It was to be determined which of 10 crystals that contain indium has a band gap of 4.229 eV within 0.080 eV. Candidates were calculated one after the other using VASP at the PBE level. The calculations were based on structures relaxed in advance with r2SCAN.

For all candidates, the mean atomic mass was known beforehand. The values are given below.

| candidate | structure | mean atomic mass (u) |
|---|---|---|
| GaInSe3 | P6_3/mmc | 84.3 |
| Cs2InAgF6 | Fm-3m | 60.2 |
| Cs2InAgCl6 | Fm-3m | 70.1 |
| AlIn2As3 | I-4m2 | 80.2 |
| Sr2TaInO6 | Fm-3m | 56.7 |
| Cs2InAgI6 | Fm-3m | 125.0 |
| AlIn5As5N | Pm | 82.5 |
| Ga2In2Te3Se | Pmm2 | 103.9 |
| InMo3Te3 | P6_3/m | 112.2 |
| Cs2InAgBr6 | Fm-3m | 96.8 |

For crystals that contain indium, it was found earlier that the band gap is mostly smaller where the mean atomic mass is higher. This trend is used in selecting candidates. The calculations began with AlIn2As3, whose band gap came out as 0.306 eV. Since the last result was too low, a candidate with a lower mean atomic mass was taken. For Sr2TaInO6 (56.7 u), 4.268 eV was obtained. This crystal meets the tolerance and is recorded as the result of the search, which required two runs.